**Finding the pressure at which Zr2Co2SbP (R3m) reaches a target mean nearest-neighbour distance**

For Zr2Co2SbP (R3m), a mean nearest-neighbour distance of 2.474 Å is wanted, within 0.002 Å. The pressure that gives it is found from SevenNet-l3i5 calculations in SevenNet 0.13.0. The runs are limited to 0, 1.5, 3 and 4.5 GPa.

The search is started at 0 GPa. The result is 2.489 Å.

3 GPa is chosen next. The reason is that the current value is too high and pressure usually brings the atoms closer together. The run at 3 GPa gives 2.468 Å.

The target is placed at about 2.1 GPa by a straight line through the last two runs. The run at 1.5 GPa, the nearest setting, gives 2.478 Å.

The target of 2.474 Å is bracketed by 1.5 GPa and 3 GPa. These settings are neighbours, so nothing lies between them. Neither result is within the tolerance. 1.5 GPa gives the closest value, 2.478 Å. The estimate from a straight line between the two is about 2.1 GPa.